This brief records a search for the pressure that brings the volume per atom of MgAgSb (half-Heusler) to 20.445 Å³, to within 0.070 Å³, using LDA as implemented in ABINIT 10.8.3. The runs were restricted to 0, 1.5, 3 and 6 GPa, and no other settings can be evaluated.

The run at 1.5 GPa returns 21.479 Å³.

At this stage the result is too high. It is known that pressure lowers the volume per atom. The search therefore moves to 3 GPa, where the value is 21.097 Å³.

A straight line through the last two runs reaches the target at about 5.6 GPa. The nearest available setting, 6 GPa, gives 20.433 Å³.

This meets the target within the tolerance. The search concludes after three runs.

The complete record of runs, in the order in which they were made, is as follows.

```
pressure (GPa)  volume per atom (Å³)
1.5                           21.479
3                             21.097
6                             20.433
```